# Which of the crystals that contain tantalum has the wanted volume per atom

Which of these 12 crystals that contain tantalum has a volume per atom of 17.9 Å³, within 0.4 Å³? To find out, we calculate the volume per atom candidate by candidate, with PBE in the unnamed plane-wave code. Below, the candidates are listed with their mean atomic mass, which we know beforehand.

```json
[
  {"candidate": "Ta2C3 (P-3m1)", "mean atomic mass (u)": 79.59},
  {"candidate": "Ta2Mo (I4/mmm)", "mean atomic mass (u)": 152.62},
  {"candidate": "Ti3TaGe8 (C222)", "mean atomic mass (u)": 75.47},
  {"candidate": "TaRuGe3 (P4/mmm)", "mean atomic mass (u)": 99.98},
  {"candidate": "Ta2Tl (cubic Laves)", "mean atomic mass (u)": 188.76},
  {"candidate": "TaSb (P4/mmm)", "mean atomic mass (u)": 151.35},
  {"candidate": "TaSi5B2 (I4/mmm)", "mean atomic mass (u)": 42.87},
  {"candidate": "TaF (zinc blende)", "mean atomic mass (u)": 99.97},
  {"candidate": "TaRu2 (fluorite)", "mean atomic mass (u)": 127.70},
  {"candidate": "Ta4H3 (P-42m)", "mean atomic mass (u)": 103.83},
  {"candidate": "TaF4 (Im-3m)", "mean atomic mass (u)": 51.39},
  {"candidate": "TaH3 (Im-3)", "mean atomic mass (u)": 45.99}
]
```

To choose among the candidates, we use a trend seen in earlier results for crystals that contain tantalum: those with a higher mean atomic mass mostly show a larger volume per atom.

We begin with TaH3, which gives 9.1 Å³.

The result is below the target. We therefore choose a candidate with a higher mean atomic mass, namely TaRu2 at 127.70 u, and obtain 17.8 Å³.

This is close enough to the target, so we have found the crystal in question.